Which of 8 crystals that contain zinc has a band gap of 1.29 eV, within 0.09 eV? The band gap is calculated for one candidate at a time. The calculations use PBE in SIESTA 5.4.2. These calculations used fixed structures. They had been relaxed earlier with r2SCAN. The table below shows the known mean atomic mass of each candidate.

| candidate | structure | mean atomic mass (u) |
|---|---|---|
| La3Zn2Ag | P-3m1 | 109.2 |
| Mg4ZnCdO6 | Pm | 30.9 |
| Zn5TeSe2S2 | Imm2 | 67.7 |
| Zn3Cd3As4 | P-42m | 83.3 |
| Zn4CdS5 | P3m1 | 53.4 |
| Mg5ZnO6 | Amm2 | 23.6 |
| Cs2ZnPbBr6 | P4/mmm | 101.8 |
| Zn2TeSe | Pm | 84.3 |

For crystals that contain zinc, earlier results link two properties. When the mean atomic mass is higher, the band gap is mostly smaller. The search follows this trend.

La3Zn2Ag is calculated first. The result is 0.00 eV. That is too low. So the next crystal should have a lower mean atomic mass. The choice is Zn5TeSe2S2, with a mean atomic mass of 67.7 u. It gives 1.32 eV. This crystal meets the target of 1.29 eV. The search is complete.